At which pressure does the mean nearest-neighbour distance of AlB3PN3 (Imm2) come to 1.5484 Å, within 0.0005 Å? This was determined from rev-vdW-DF2 calculations in VASP 6.6.1. Within this study, runs can be made at 0, 1.5, 3, 4.5 and 6 GPa and at no other setting.

At 6 GPa, the initial calculation yields 1.5410 Å.

At this stage the result was too low. It is known that pressure usually brings the atoms closer together, so 4.5 GPa was chosen next, giving 1.5434 Å.

From a straight line through the two most recent points, the target lies at roughly 1.4 GPa. At 1.5 GPa, the closest setting available, we obtain 1.5486 Å.

This lies within the tolerance, and the search for 1.5484 Å ended after three runs.